Determination of the pressure at which AlS (P6_3/mmc) attains a prescribed mean nearest-neighbour distance

Runs at different values of the pressure were performed with r2SCAN+rVV10 in the unnamed plane-wave code in order to bring the mean nearest-neighbour distance of AlS (P6_3/mmc) to 2.3091 Å, within 0.0020 Å. Runs are possible at 0, 1.5, 3 and 6 GPa only, and no other settings were considered.

The search is started at 3 GPa, which yields 2.2884 Å. Because pressure usually brings the atoms closer together, and the current value is too low, the search was moved to 1.5 GPa. There, 2.2982 Å was obtained.

Assuming a linear dependence between the last two points, the target would be reached at about -0.2 GPa. At 0 GPa, the nearest setting available, 2.3090 Å is obtained. This result meets the target within the tolerance. The search was accordingly concluded, three runs having been made in all.